The aim is to find, among 9 crystals that contain tellurium, a crystal whose minimum direct gap is 1.418 eV to within 0.100 eV. Candidates are calculated one after another using mTASK in VASP 6.6.1. Prior to these calculations, all structures were relaxed using r2SCAN.

For all candidates, the mean atomic mass is available in advance, as follows.

```
candidate,structure,mean atomic mass (u)
Ga2TeSeS,Cc,75.6
Cd3HgTe4,P3m1,131.0
TeO3,R-3c,43.9
Mg2TeSe,I-42d,63.8
Zn3TeSeS,Imm2,72.5
In2CuAgTe4,I-4,113.9
Mg2TeSe,P3m1,63.8
Al2TeC,I-42d,48.4
TlAgTe,Pnma,146.6
```

For crystals that contain tellurium, previous results indicate that the minimum direct gap is mostly smaller where the mean atomic mass is higher. The choice of candidates is guided accordingly.

The first candidate is Mg2TeSe (I-42d), with a minimum direct gap of 5.007 eV.

Being too high, the last result points to a higher mean atomic mass. TlAgTe, with 146.6 u, is calculated next and gives 1.444 eV.

Since the value is sufficiently close to the target of 1.418 eV, this is the crystal that was being looked for. The search required two runs.